Selecting a crystal by density of states near the Fermi level from films that contain niobium

Which of 11 films that contain niobium comes to a density of states near the Fermi level of 0.662 states/eV per atom, within 0.030 states/eV per atom? Calculations with r2SCAN in the unnamed plane-wave code, made one candidate at a time, answer this.

The table below lists the mean nearest-neighbour distance of each candidate, taken from earlier calculations.

```
candidate,crystal structure,film,mean nearest-neighbour distance (Å)
TaNbC2(11-20),P-6m2,9.3 Å,2.0886
TiTaNbC3(11-20),P3m1,6.2 Å,2.0834
NbWCN(11-20),P3m1,4.4 Å,2.0765
HfTaNbC3(010),Imm2,11.2 Å,2.1911
ZrNbN2(11-20),P-6m2,6.1 Å,2.0943
TiNbMo2(010),Imm2,8.9 Å,2.6254
TiNb2Mo3(110),P4/mmm,9.0 Å,2.6812
NbMo5(100),P2/m,11.0 Å,2.6083
ZrHfNbN3(11-20),P3m1,6.3 Å,2.1124
Nb2Al3Cu(10-10),P6_3/mmc,4.4 Å,2.5565
ScNbB2(100),Pmn2_1,7.9 Å,2.0604
```

In earlier results for films that contain niobium, those with a larger mean nearest-neighbour distance mostly had a higher density of states near the Fermi level. I relied on this when choosing the next candidate. A first calculation for ScNbB2(100) gave 0.364 states/eV per atom. To bring the value up, I chose HfTaNbC3(010), whose mean nearest-neighbour distance is larger at 2.1911 Å. Its result was 0.381 states/eV per atom. With the result too low, a larger mean nearest-neighbour distance was called for, and Nb2Al3Cu(10-10) (2.5565 Å) came next, giving 0.820 states/eV per atom. I found no crystal that meets the target of 0.662 states/eV per atom. Judging by the values obtained and by the rule used to choose candidates, the sought crystal would have a mean nearest-neighbour distance from 2.1911 Å to 2.5565 Å. None of the candidates not yet computed lies in this interval. Of those computed, Nb2Al3Cu(10-10) came closest, with 0.820 states/eV per atom.